Calculations with PET-MAD-S 1.6 in UPET are used to find the strain along [001] under uniaxial stress at which AlAs (zinc blende) has a volume per atom of 22.888 Å³, to within 0.008 Å³. Calculations are available for -1, -0.5, 0, +0.5 and +1 % only.

A first run at 0 % gives 22.924 Å³. The result is too high, and stretching a crystal usually gives it more volume. The next setting is therefore -0.5 %, for which 22.887 Å³ is obtained. The target is thus met within the tolerance after two runs. An interpolation between the runs gives about -0.486 % as the setting for exactly 22.888 Å³.